For MgCdS2 (R-3m), the pressure is to be found at which the lattice parameter a equals 3.7084 Å within 0.0080 Å. Runs are made with PBE in CP2K 2026.2. Runs are limited to the following settings: 0, 4, 8 and 12 GPa.

Starting at 0 GPa, the calculation yields 3.8208 Å. A value that is too high has been obtained up to this point. Given that pressure usually shortens the lattice parameters, the next run is made at 4 GPa. The result is 3.7565 Å. A straight line through the last two runs reaches the target at about 7.0 GPa. The nearest available setting, 8 GPa, gives 3.7044 Å. The target of 3.7084 Å is thus reached within the tolerance, and the search ends here.